At what pressure does the volume per atom of Ir (fcc) reach 14.197 Å³, within 0.020 Å³? Calculations with PBE in Quantum ESPRESSO 7.5 are used to answer this. Calculations are available only at 0, 4, 8 and 12 GPa.

At 0 GPa, the first run yields 14.515 Å³. It is known that pressure lowers the volume per atom. With the value so far too high, the search moves to 4 GPa, which yields 14.352 Å³. A straight line through the last two runs reaches the target at about 7.8 GPa. The nearest available setting is 8 GPa, which gives 14.200 Å³. The target value 14.197 Å³ is reached within the tolerance, which ends the search.